This page records a search for the share of Si replaced by Ge at which the lattice parameter c of ZrTi2NbSi4 (Pm) comes to 6.719 Å, with a tolerance of 0.003 Å. All runs use PBE in CP2K 2026.2. Any answer must be taken from the settings that can actually be run, which are 0, 6.25, 12.5 and 25 %.

Starting at 25 %, the result is 6.751 Å.

The first run used the setting at one end of the range, and its value came out too high. That leaves only the settings on one side, so 6.25 % is tried next. It gives 6.707 Å.

From a straight line through the last two runs, the target should lie near 11.4 %. A run at 12.5 %, the nearest setting on offer, gives 6.719 Å.

This meets the target of 6.719 Å within the tolerance, so no further runs are needed.